## Target lattice parameter c of PtRu3O8 (Cmmm) and the share of O replaced by N that yields it

The aim is to find the share of O replaced by N that brings the lattice parameter c of PtRu3O8 (Cmmm) to 6.3226 Å, within 0.0030 Å. We answer this with SevenNet-l3i5 in SevenNet. The available settings are limited to 0, 3.12, 6.25 and 12.5 %.

At 0 %, the first calculation yields 6.3772 Å. Since the first run starts from the edge of the range and gives too high a value, the search can only move one way. The run with 6.25 % follows and gives 6.3525 Å.

A linear estimate from the last two runs places the target near 13.8 %. We run the closest available setting, 12.5 %, and obtain 6.3238 Å. The search therefore ends after three runs, since the result falls within the tolerance.